Y (hcp): finding the pressure that gives the wanted lattice parameter c

Target: a lattice parameter c of 5.6126 Å for Y (hcp), within 0.0100 Å. To get there, the pressure is changed and each run is calculated in VASP 6.6.1 with PBE. Calculations are limited to 0, 1.5, 3, 4.5 and 6 GPa.

The first setting tried is 4.5 GPa, which gives 5.5201 Å. So far the value is too low. Known from physics: pressure usually shortens the lattice parameters. Next run uses 3 GPa and gives 5.5667 Å. On a linear estimate the target lies at about 1.5 GPa. The closest setting that can be run is 1.5 GPa: 5.6179 Å. This meets the target of 5.6126 Å. Search ends.